The share of W replaced by Nb required for a target formation energy in Ta3W5 (Pmmm)

A series of optB88-vdW calculations with SIESTA was used to identify the share of W replaced by Nb at which the formation energy of Ta3W5 (Pmmm) comes to −0.0261 eV/atom, within 0.0050 eV/atom. Calculations are available only at the following settings: 0, 20, 60, 80 and 100 %.

The search started at 20 % with a result of −0.0858 eV/atom. The value falls short of the target. To establish the direction of change, a second calculation was performed at 80 %, yielding −0.0077 eV/atom. The straight line through the last two points meets the target at roughly 66 %. We therefore ran 60 %, the nearest available setting, and obtained −0.0268 eV/atom. The result is within the tolerance, so no further runs were required.

The table below summarizes all runs described above, in chronological order.

| share replaced (%) | formation energy (eV/atom) |
|---|---|
| 20 | −0.0858 |
| 80 | −0.0077 |
| 60 | −0.0268 |